The volume per atom of Fe6CoPt (P4/mmm) versus the biaxial strain in the (100) plane, and where it meets the target

Using PBEsol in VASP 6.6.1, I searched for the biaxial strain in the (100) plane at which Fe6CoPt (P4/mmm) has a volume per atom of 12.01 Å³, within 0.02 Å³. As for the grid, it covers -0.8, 0, +0.8 and +1.6 % and nothing in between, since no other settings could be run.

I began at 0 % and got 11.78 Å³. Given that stretching a crystal usually gives it more volume and that the result is too low, +1.6 % is next. That run returned 12.00 Å³. Close enough: the result is within tolerance, and two runs were needed in total.